The question: at which thickness of a film with (110) faces does the ionisation energy of Rb2Se (antifluorite) reach 3.444 eV, within 0.010 eV? Calculations with r2SCAN in the unnamed plane-wave code answer it. Runs are available only at 5.7, 11.5, 17.2 and 23 Å.

The starting point is 17.2 Å. There the value is 3.479 eV. Too high so far. We cannot yet tell which way to move. The second run, at 5.7 Å, yields 3.244 eV. The target lies between the results at 5.7 Å and 17.2 Å. So the next run is at 11.5 Å, between the two. It gives 3.441 eV. That result is close enough to the target of 3.444 eV. The search stops here.

Here is the full list of runs, in the order in which they were made.

| thickness (Å) | ionisation energy (eV) |
|---|---|
| 17.2 | 3.479 |
| 5.7 | 3.244 |
| 11.5 | 3.441 |